Using rev-vdW-DF2 in VASP, the effective electron mass was calculated for one candidate at a time, to find which of 13 crystals that contain sulfur reaches 0.896 mₑ, within 0.030 mₑ.

The band gap of each candidate is known from earlier calculations and listed below.

| candidate | structure | band gap (eV) |
|---|---|---|
| Mg2Al2Te2S3 | P-3m1 | 2.07 |
| H2SO3 | P1 | 5.24 |
| Hg2SO4 | P2/c | 1.84 |
| GaIn7S8 | Cm | 0.59 |
| PbCSNCl | P2_1/m | 2.77 |
| Ga4In4Se7S | Pm | 0.37 |
| InSbS | Pm | 0.69 |
| GeS2 | P4_2/nmc | 0.95 |
| Ge4SnTe2S3 | R3m | 0.33 |
| MgGeCS | Pmm2 | 0.49 |
| InBi3S6 | R3m | 0.75 |
| Ge4Sn4Te2Se5S | Pm | 0.56 |
| Sn2SbS2Cl3 | Cmc2_1 | 0.82 |

For crystals that contain sulfur, previous calculations suggest a simple rule: where the band gap is larger, the effective electron mass is mostly larger. The next candidate is picked accordingly.

A first calculation for MgGeCS yields an effective electron mass of 0.376 mₑ.

Too low, so we looked for a larger band gap. The choice is PbCSNCl, whose band gap is 2.77 eV, and the result is 0.904 mₑ.

This crystal meets the target of 0.896 mₑ and is the one we wanted. The search took two runs.